**On locating a prescribed effective electron mass among crystals of two elements**

The following question is considered: which of 12 crystals of two elements has an effective electron mass of 0.220 mₑ, within 0.020 mₑ? The effective electron mass is obtained with r2SCAN+rVV10 in the unnamed code, one candidate after another.

From earlier calculations, the minimum direct gap is known for each of the candidates. The table below gives these values.

```json
[
  {"candidate": "CO2 (Cmce)", "minimum direct gap (eV)": 7.806},
  {"candidate": "PbS (Cmcm)", "minimum direct gap (eV)": 1.459},
  {"candidate": "Tl2O (R-3m)", "minimum direct gap (eV)": 0.917},
  {"candidate": "MoSe2 (P6_3/mmc)", "minimum direct gap (eV)": 1.493},
  {"candidate": "BAs (zinc blende)", "minimum direct gap (eV)": 3.437},
  {"candidate": "BSb (zinc blende)", "minimum direct gap (eV)": 2.908},
  {"candidate": "GeS2 (P6_222)", "minimum direct gap (eV)": 1.339},
  {"candidate": "InTe (P6_3/mmc)", "minimum direct gap (eV)": 0.815},
  {"candidate": "ZnS (wurtzite)", "minimum direct gap (eV)": 2.777},
  {"candidate": "Si3N4 (P6_3/m)", "minimum direct gap (eV)": 5.180},
  {"candidate": "PbO (Pbcm)", "minimum direct gap (eV)": 2.711},
  {"candidate": "Si3N4 (I-43d)", "minimum direct gap (eV)": 4.888}
]
```

In earlier results for crystals of two elements, the effective electron mass mostly rises with the minimum direct gap, a larger minimum direct gap going with a larger effective electron mass. This trend guides the selection.

The calculation is first performed for PbS, yielding an effective electron mass of 0.252 mₑ. This result is too high, so a crystal with a smaller minimum direct gap is taken next: Tl2O, with a minimum direct gap of 0.917 eV. It gives 0.170 mₑ. A straight line through the last two results places the target at a minimum direct gap of about 1.247 eV. Of the candidates left, GeS2 comes nearest, with 1.339 eV, and it gives 0.209 mₑ. This crystal meets the target of 0.220 mₑ within the tolerance and is thus the one that was sought. The search required three runs.